To find at which pressure the volume per atom of InAs (zinc blende) comes to 27.625 Å³, within 0.090 Å³, we ran calculations with GFN1-xTB in tblite. Runs are possible at 0, 1, 2, 3 and 4 GPa and at no other setting.

We start at 3 GPa, which gives 26.778 Å³.
The value so far is too low. Since pressure lowers the volume per atom, the next run moves to 1 GPa, which gives 27.649 Å³.
That is within the accepted range of the target, so the search finishes here.